Using VASP 6.6.1 with PBEsol, we look for the biaxial strain in the (100) plane at which the minimum direct gap of ZrTi2O6 (C2) comes to 3.867 eV, to within 0.005 eV. Sampling is restricted to -1.5, -0.75, 0, +0.75 and +1.5 %, with nothing in between.

At 0 %, the first run gives 3.846 eV. Since the value is too low and a single run cannot tell the direction, +0.75 % is tried next, giving 3.813 eV. A straight line through the last two runs reaches the target at about -0.48 %. The nearest available setting, -0.75 %, gives 3.864 eV. The target of 3.867 eV is met within the tolerance, and the search is complete after three runs.

Each run named in the text is listed here, earliest first.

| strain (%) | minimum direct gap (eV) |
|---|---|
| 0 | 3.846 |
| 0.75 | 3.813 |
| -0.75 | 3.864 |